Calculations with LAK, run in VASP, were set up to find the biaxial strain in the (0001) plane at which the volume per atom of AlGaInN3 (P3m1) reached 12.619 Å³, give or take 0.020 Å³. Only a fixed set of settings was available for the simulations: -2.4, -1.6, -0.8 and 0 %.

Starting at 0 %, the calculation returned 12.769 Å³. The value so far was too high. Since stretching a crystal usually gives it more volume, the next run used -1.6 %, which gave 12.448 Å³. A linear estimate from the last two runs put the target near -0.75 %, so the run was made at -0.8 %, the closest setting available. It gave 12.610 Å³. That settled it. The result lay within the tolerance, and three runs had been enough.